It is asked at which biaxial strain in the (100) plane the band gap of SiGeO4 (P2_12_12) reaches 5.61 eV, within 0.05 eV. The question is answered by calculations with HSE06@PBE in GPAW. The structures used here had previously been relaxed with PBEsol. The settings open to calculation are restricted to -1.2, 0, +1.2 and +2.4 %.

The search is begun at 0 %, where 5.23 eV is obtained. The result lies below the target, and one run does not indicate the direction of change. A second run is therefore made at -1.2 %, giving 5.59 eV. The target of 5.61 eV is reached at -1.2 %, where 5.59 eV is found, and the search is concluded after two runs.